At which biaxial strain in the (100) plane would the density of Ta5WN3 (Cm) come to 16.241 g/cm³, within 0.030 g/cm³? This was determined by PBE calculations in SIESTA 5.4.2. The set of settings at which runs could be made was restricted to -3, -2, -1 and 0 %.

The first run, at 0 %, gave 15.678 g/cm³. At this point the result was too low. It is known that stretching a crystal usually lowers its density. The search therefore moved to -2 %, which gave 16.046 g/cm³. From the last two runs, a linear estimate placed the target near -3.1 %. The nearest available setting, -3 %, gave 16.239 g/cm³. The tolerance was met at this point, and the search ended.